Finding the share of Ga replaced by In that gives Ga6As5P (Cm) the wanted estimated Vickers hardness

This search looks for the share of Ga replaced by In that gives Ga6As5P (Cm) an estimated Vickers hardness of 3.4 GPa, within 0.1 GPa. All runs use SevenNet-0 in SevenNet. Only a fixed set of settings is available for runs, namely 16.7, 50, 83.3 and 100 %.

The first run, at 16.7 %, gives 3.9 GPa.
With the first run at one end of the range and its value too high, the remaining choices all lie on one side. Running 83.3 % gives 3.0 GPa.
The last two runs, joined by a straight line, point to about 54 %. So we take 50 %, the closest available setting, which gives 3.4 GPa.
With that, the result is inside the tolerance and no further runs are needed.